Calculations with VASP at the PBE level are employed to determine the biaxial strain in the (110) plane at which the volume per atom of Co (fcc) equals 10.777 Å³ within 0.010 Å³. It should be kept in mind that the available settings are limited to -0.5, 0, +0.5 and +1 %.

The search begins at 0 %, where the result is 10.850 Å³.

The result so far was too high, and since stretching a crystal usually gives it more volume, the next run used -0.5 %, which gave 10.778 Å³.

The result is therefore close enough to the target, and the search concluded after two runs.